## Determination of the biaxial strain in the (001) plane yielding a specified mean nearest-neighbour distance for MgZn2 (cubic Laves)

Calculations with r2SCAN in VASP 6.6.1 were used to find the biaxial strain in the (001) plane at which MgZn2 (cubic Laves) attains a mean nearest-neighbour distance of 2.690 Å, within 0.004 Å. Calculations can be performed only at the following settings: -3, -2, -1 and 0 %.

A first run was made at -2 % and gave 2.668 Å. The result up to this point was too low. This, together with the fact that stretching a crystal usually moves its atoms apart, led to -1 % being calculated next, and 2.693 Å was obtained.

This result is within the tolerance, so the search was concluded. Exactly 2.690 Å would be obtained at about -1.12 %, according to interpolation between the runs.